Question: at which thickness of a film with (010) faces does NbVS4 (Cmmm) reach a density of states near the Fermi level of 0.679 states/eV per atom, to within 0.004 states/eV per atom? The answer comes from PBEsol calculations run in Quantum ESPRESSO 7.5. The available runs cover 4.1, 8.3, 12.4 and 16.6 Å, and nothing in between or beyond.

At 16.6 Å, the first result is 0.614 states/eV per atom.

At the end of the range, the first run gave a value that is too low. That leaves settings on one side only. Next is 8.3 Å, which gives 0.689 states/eV per atom.

With the target between the values at 8.3 Å and 16.6 Å, the next run goes to 12.4 Å and comes out at 0.679 states/eV per atom.

That counts as a match for the target, and the search ends here after three runs.